# Finding a crystal with a given formation energy among crystals of three elements

Which of 11 crystals of three elements has a formation energy of -3.17 eV/atom, within 0.08 eV/atom? We calculate the formation energy for one candidate at a time, with r2SCAN in VASP.

Earlier work gives us the mean nearest-neighbour distance for all candidates. The table collects them.

| candidate | structure | mean nearest-neighbour distance (Å) |
|---|---|---|
| Li4IN | R-3m | 2.159 |
| Hg2TeSe | P3m1 | 2.726 |
| Sc5InN6 | P2/m | 2.246 |
| CuRu2Sn | Heusler | 2.674 |
| MgCdSe2 | R3m | 2.593 |
| AlWMo | I4mm | 2.687 |
| NbIr6Mo | P-6m2 | 2.722 |
| HfNb2O6 | P4_2/mnm | 2.009 |
| ZrHfN2 | R-3m | 2.254 |
| Ta6InSn | Pm-3 | 2.726 |
| Hf2NbC3 | I4/mmm | 2.262 |

Among crystals of three elements, a larger mean nearest-neighbour distance mostly goes with a higher formation energy, as earlier results show. This guides our next pick.

Candidate one is Li4IN. The calculation gives -0.80 eV/atom.

We need a lower value, so we move to a smaller mean nearest-neighbour distance. HfNb2O6 has 2.009 Å and gives -3.14 eV/atom.

This is the crystal we are looking for, so the search ends.